Calculations at the PBE level with GPAW were used to find the pressure for which the density of Cu4SiCO6 (C2) equals 3.638 g/cm³ to within 0.030 g/cm³. The search is limited to the values 0, 2, 4 and 8 GPa, at which calculations can be performed.

The first calculation, performed at 4 GPa, yielded 3.956 g/cm³. The value obtained so far was too high. Since pressure raises the density, the search moved to 0 GPa, which gave 3.647 g/cm³. This result agrees with the target within the tolerance, so that no further runs were required.